TiO2 (P3_221): biaxial strain in the (11-20) plane required for a given density

The biaxial strain in the (11-20) plane is sought at which the density of TiO2 (P3_221) comes to 2.21 g/cm³, within 0.01 g/cm³. The density is calculated with PBEsol in VASP 6.6.1. Given: calculations can be carried out at -2.4, -1.2, 0, +1.2 and +2.4 % and at no intermediate or further setting.

First run, at 0 %: 2.24 g/cm³.
Result so far: too high. Known relation: stretching a crystal usually lowers its density. Next setting accordingly: +2.4 %. Value: 2.21 g/cm³.
The target is 2.21 g/cm³, and this result is within the tolerance. Total: two runs.